Here I look among 8 crystals of three elements for one with a bulk modulus of 204 GPa within 3 GPa, calculating each candidate in turn with PBE+U in the unnamed code.

Earlier calculations give the volume per atom of each candidate, as listed below.

| candidate | volume per atom (Å³) |
|---|---|
| TiSiO4 (F-43m) | 21.01 |
| ZrSiO4 (F-43m) | 23.74 |
| PbZrO3 (cubic perovskite) | 14.67 |
| HfGeO4 (Cmmm) | 11.33 |
| SnPbO3 (cubic perovskite) | 14.02 |
| PbTiO3 (cubic perovskite) | 12.55 |
| Zn4TeSe3 (P-43m) | 25.22 |
| SrCeO3 (P3m1) | 15.72 |

Earlier results for crystals of three elements show that those with a larger volume per atom mostly have a lower bulk modulus. I use this to choose the next candidate.

First I calculate SrCeO3: 103 GPa. Since that falls short, I pick HfGeO4, with the smaller volume per atom of 11.33 Å³. Its result is 205 GPa. That matches the target of 204 GPa within the tolerance, so I stop here.